Using the unnamed code at the r2SCAN+D3(BJ)-ATM level, we calculate the ionisation energy of 11 films with (100) faces one at a time until a value of 4.930 eV, within 0.100 eV, is found.

Previously computed values of the band gap are collected for all candidates in the following table.

| candidate | crystal structure | film | band gap (eV) |
|---|---|---|---|
| Ag3AsS4(100) | Pmn2_1 | 3.9 Å | 1.72 |
| Sr2ZnCu2S2O2(100) | I4/mmm | 6.0 Å | 0.74 |
| CsCSN(100) | Pnma | 12.3 Å | 4.88 |
| SrCaTi2O6(100) | – | 8 Å, O at the surface | 2.86 |
| ZrSO(100) | P4/nmm | 10.7 Å | 1.87 |
| ScHfTaO6(100) | P4_2nm | 9.6 Å | 4.17 |
| SrTiO3(100) | I4/mcm | 8.3 Å | 2.85 |
| SrCl2(100) | Pnnm | 9.9 Å | 5.76 |
| CaSO4(100) | Cmcm | 10.5 Å | 6.45 |
| Mg2ZnCd2S5(100) | Imm2 | 4.0 Å | 2.99 |
| SiGeO4(100) | Cmmm | 12.3 Å | 3.75 |

Earlier results for films with (100) faces indicate that those with a larger band gap mostly also have a higher ionisation energy, and this trend guides the choice of candidates.

1. The initial calculation, for ScHfTaO6(100), returns an ionisation energy of 8.099 eV.
2. With the value too high, a smaller band gap is sought, and Ag3AsS4(100) (1.72 eV) is selected. It returns 5.627 eV.
3. A linear estimate based on the two latest results gives a band gap of about 1.03 eV. The closest remaining crystal, Sr2ZnCu2S2O2(100) (0.74 eV), yields 3.769 eV.

On the basis of the results obtained and the rule guiding the search, the sought crystal is expected to have a band gap between 0.74 eV and 1.72 eV. None of the remaining untested candidates falls within this interval, and the search therefore ends without a match after three runs. The closest result was obtained for Ag3AsS4(100), at 5.627 eV.